This section determines the biaxial strain in the (001) plane at which Zn2SiGeN4 (Pc) attains a minimum direct gap of 2.62 eV, with a tolerance of 0.01 eV. All runs use PBE+D3 in Quantum ESPRESSO. The calculations start from structures relaxed with another method, PBEsol. Runs are possible at 0, +0.75, +1.5 and +2.25 % and at no other setting.

We begin at 0 %. The result is 2.80 eV. With the first run at the edge of the range and its value too high, one side of the range is closed. The next run is at +0.75 %. Its value is 2.73 eV. By a linear estimate, the target lies at about +1.93 %. The closest setting we can use is +2.25 %, which gives 2.50 eV. The last two runs define a straight line. It meets the target at roughly +1.47 %, so the next run is at +1.5 %. The value is 2.62 eV. This lies within the tolerance. The search ends here.